**Screening crystals that contain aluminium for a given mean nearest-neighbour distance**

Among 12 crystals that contain aluminium, one is sought whose mean nearest-neighbour distance equals 2.48 Å within 0.02 Å. Each candidate is calculated in turn with PET-OMat-S in UPET. The mean atomic mass of each candidate is already known and is listed in the table below.

```json
[
  {"candidate": "Al3BAs4", "structure": "Amm2", "mean atomic mass (u)": 48.9},
  {"candidate": "Sc5Al3N8", "structure": "Pm", "mean atomic mass (u)": 26.1},
  {"candidate": "AlIn4Sb2As3", "structure": "C2", "mean atomic mass (u)": 95.5},
  {"candidate": "Al2InAs2P", "structure": "Imm2", "mean atomic mass (u)": 58.3},
  {"candidate": "YAl4BN6", "structure": "P3m1", "mean atomic mass (u)": 24.3},
  {"candidate": "Al5InP6", "structure": "Cm", "mean atomic mass (u)": 36.3},
  {"candidate": "Al2Ga2P3N", "structure": "I-42m", "mean atomic mass (u)": 37.5},
  {"candidate": "Sc3AlN4", "structure": "I4/mmm", "mean atomic mass (u)": 27.2},
  {"candidate": "AlGa4As2P3", "structure": "R3m", "mean atomic mass (u)": 54.9},
  {"candidate": "AlInP2", "structure": "Pmc2_1", "mean atomic mass (u)": 50.9},
  {"candidate": "Al2In2Sb3As", "structure": "Pmm2", "mean atomic mass (u)": 90.5},
  {"candidate": "Al2Rh", "structure": "antifluorite", "mean atomic mass (u)": 52.3}
]
```

In earlier results for crystals that contain aluminium, those with a higher mean atomic mass mostly had a larger mean nearest-neighbour distance. The search relies on this trend when choosing candidates.

The calculation for Sc5Al3N8, the first candidate, gives 2.14 Å. Because the last result is too low, the search moves to a crystal with a higher mean atomic mass, namely Al2InAs2P (58.3 u). The result is 2.48 Å. Since this result is within the tolerance of the target value, the search among the candidates is complete.